The goal is an elastic constant C11 of 126.58 GPa, within 2.00 GPa, among 11 crystals of space group R3m that contain selenium. Each candidate is calculated in turn, using LDA in CP2K 2026.2. For each candidate, the volume per atom from earlier calculations is as follows.

```
candidate  volume per atom (Å³)
In2TeSe                   31.08
Ge4Te3Se                  25.08
Ge4TeSe3                  22.74
ScSbSe3                   24.04
Bi3SbSe6                  26.82
ZnHgSeS                   23.20
Ga2TeSe                   26.33
Al2TeSe                   26.90
Mo2TeSe2S                 20.12
GeBi2Se4                  26.23
GeSe                      21.33
```

The choice is guided by earlier results for crystals of space group R3m that contain selenium: where the volume per atom is larger, the elastic constant C11 is mostly lower. Starting from Al2TeSe, the calculated elastic constant C11 is 87.67 GPa. Too low. Moving to a smaller volume per atom, we try ZnHgSeS (23.20 Å³) and get 93.02 GPa. Since the result falls short, the next pick has a smaller volume per atom: Mo2TeSe2S at 20.12 Å³, yielding 191.84 GPa. A linear estimate based on the last two results gives a volume per atom of about 22.15 Å³. Of the remaining crystals, Ge4TeSe3 is closest at 22.74 Å³, and its result is 114.98 GPa. A straight line through the last two results puts the target at a volume per atom of about 22.34 Å³. Of the candidates left, GeSe comes nearest with 21.33 Å³, and it gives 127.69 GPa. This crystal is the one sought, so the search ends after five runs.